Calculations with PET-MAD-S 1.6 in UPET were used to find the biaxial strain in the (001) plane at which the mean nearest-neighbour distance of AlGaPN (Pmm2) came to 2.073 Å, to within 0.001 Å. Runs were available for -1, -0.5, 0, +0.5 and +1 %, and only for these.

The first run, at 0 %, gave 2.066 Å. The value so far was too low. Because stretching a crystal usually moves its atoms apart, the next run used +0.5 %, which gave 2.069 Å. Taking a straight line through the previous two runs, the target lay at about +1.17 %. +1 % was the nearest setting available and gave 2.073 Å. This lay close enough to 2.073 Å, and the search was ended after three runs.